# Screening crystals of two elements by bulk modulus

Among 11 crystals of two elements, which one reaches a bulk modulus of 219.9 GPa, within 7.0 GPa? Calculations with PET-MAD-S 1.6 in UPET go through them one at a time. Each candidate's mean nearest-neighbour distance is available from earlier work, summarised here:

```
candidate         mean nearest-neighbour distance (Å)
NbMo (CsCl type)                                 2.80
PtBi2 (I4/mmm)                                   2.97
VPt2 (Immm)                                      2.68
Ga2O3 (R-3c)                                     1.93
PdPt4 (R-3m)                                     2.77
Al5Mo (P6_322)                                   2.73
Si3Ge5 (P-43m)                                   2.41
Zn2Al3 (Immm)                                    2.79
Hg3As2 (Pn-3m)                                   2.81
TaGe2 (P6_222)                                   2.66
GeC (rock salt)                                  2.17
```

Among crystals of two elements, a larger mean nearest-neighbour distance has mostly gone with a lower bulk modulus in earlier results. That is used here to pick candidates. The search opens with NbMo, and the result is 150.9 GPa. Below target. Next is TaGe2, chosen for its smaller mean nearest-neighbour distance (2.66 Å), and it gives 140.3 GPa. Against the rule of thumb, TaGe2 took the result further from the target. Clearly mean nearest-neighbour distance is not the whole story, and we continue. Since the value falls short, we turn to GeC, with a smaller mean nearest-neighbour distance of 2.17 Å. The result is 148.0 GPa. The result is below the target. Moving to a smaller mean nearest-neighbour distance, we try Ga2O3 (1.93 Å), which gives 222.0 GPa. This crystal fits the target, and the search ends here.